Search over biaxial strain in the (001) plane for a target Fermi velocity of Nb2SiC (P4/mmm)

Target: a Fermi velocity of 5.80 ×10⁵ m/s (tolerance 0.02 ×10⁵ m/s) for Nb2SiC (P4/mmm), to be reached by adjusting the biaxial strain in the (001) plane. Method PBE+SOC, code GPAW 26.7.0. Structure relaxation was done separately, with PBE, before these calculations. No settings other than -2, -1, 0, +1 and +2 % can be run.

A first calculation at +2 % yields 5.42 ×10⁵ m/s. Too low at the extreme setting, so the next run moves inward. At +1 % the result is 5.52 ×10⁵ m/s. A linear estimate from the last two runs puts the target near -1.8 %. The next run is at -2 %, the closest setting available, and gives 5.81 ×10⁵ m/s. That meets the target of 5.80 ×10⁵ m/s. Search complete.